Using TPSS in VASP 6.6.1, we look for the biaxial strain in the (001) plane at which Si4GeSn2C (Cm) reaches a volume per atom of 21.35 Å³, allowing 0.03 Å³ either way. Runs can only be done at the following settings: -0.75, 0, +0.75 and +1.5 %.

The first run, at 0 %, gives 21.17 Å³. Running +0.75 % next gives 21.36 Å³. The choice of side comes from the fact that stretching a crystal usually gives it more volume, and the value before it was too low. This falls inside the tolerance, so the search is finished. An interpolation between the runs puts exactly 21.35 Å³ at roughly +0.711 %.